Screening silver-doped crystals that contain oxygen for a chosen value of change in volume per atom

Among 9 silver-doped crystals that contain oxygen, I searched for one with a change in volume per atom of 1.382 %, to within 0.200 %, calculating candidates one by one with PBE in Quantum ESPRESSO 7.5. For reference, here is the distance to the site's neighbours of every candidate from earlier calculations.

| candidate | crystal structure | defect | mean distance to neighbours (Å) |
|---|---|---|---|
| SiGe3O8 | Cmmm | Ag-doped, cell of 48 atoms | 2.04 |
| Na2CaOF2 | P4/mmm | Ag-doped, cell of 24 atoms | 2.39 |
| SiO2 | I-42d | Ag-doped, cell of 24 atoms | 2.03 |
| Si3GeO8 | Cmmm | Ag-doped, cell of 24 atoms | 2.01 |
| MgTiB2O6 | R-3 | Ag-doped, cell of 40 atoms | 2.28 |
| Sr2TiSnO6 | I4/m | Ag-doped, cell of 40 atoms | 2.89 |
| CuOsO3 | R-3c | Ag-doped, cell of 40 atoms | 2.17 |
| MgZnO2 | P3m1 | Ag-doped, +0.8% biaxial strain in the (0001) plane, cell of 36 atoms | 2.24 |
| ZnBeO2 | I-42d | Ag-doped, cell of 40 atoms | 2.17 |

Earlier results for silver-doped crystals that contain oxygen show that those with a larger distance to the site's neighbours mostly have a smaller change in volume per atom. I use this to guide the choice.

I start with Ag-doped Na2CaOF2, which gives −0.132 %. To bring the value up I go to a smaller distance to the site's neighbours: Ag-doped MgZnO2 at 2.24 Å gives 1.409 %. The result is close enough to 1.382 %, which makes this the crystal I was after.